The search is for a crystal among 9 crystals that contain magnesium whose effective electron mass is 0.128 mₑ, within 0.010 mₑ. Candidates are calculated one at a time with PBEsol in VASP.

From earlier calculations, the band gaps of the candidates are as follows.

| candidate | band gap (eV) |
|---|---|
| MgSe2O5 (C2/c) | 3.258 |
| Mg3ZnSi2O8 (Pmc2_1) | 4.132 |
| MgZn3Se2S2 (P3m1) | 1.476 |
| Mg5Se4S (R3m) | 2.529 |
| MgTlCl3 (P6_3/mmc) | 4.234 |
| MgSc3ZnAlO8 (R3m) | 3.768 |
| Mg4Cd4Te5Se3 (Pm) | 1.087 |
| MgIn2S4 (spinel) | 1.742 |
| MgZnCd2Te4 (I-4) | 1.172 |

Earlier results for crystals that contain magnesium show that those with a larger band gap mostly have a larger effective electron mass. This relation guides the choice among the candidates.

The first candidate is MgSe2O5, whose effective electron mass comes out as 1.671 mₑ.

The result is too high. The next candidate therefore has a smaller band gap: Mg4Cd4Te5Se3, at 1.087 eV, which gives 0.125 mₑ.

With this result the search is complete after two runs, and this crystal is the one sought.